Solving for biaxial strain in the (001) plane at a prescribed minimum direct gap of Cd5HgS6 (Cm)

The biaxial strain in the (001) plane is sought at which the minimum direct gap of Cd5HgS6 (Cm) comes to 0.59 eV, within 0.01 eV. The minimum direct gap is calculated with PBEsol in GPAW. Only the settings 0, +0.5, +1 and +1.5 % are available for calculation.

The first run is at +1 % and gives 0.62 eV. Above the target, with no direction known from a single run. Run 2, at +0.5 %: 0.65 eV.

The linear estimate is about +1.50 %, and the nearest setting available is +1.5 %. It gives 0.59 eV. This is within the tolerance, and the search ends.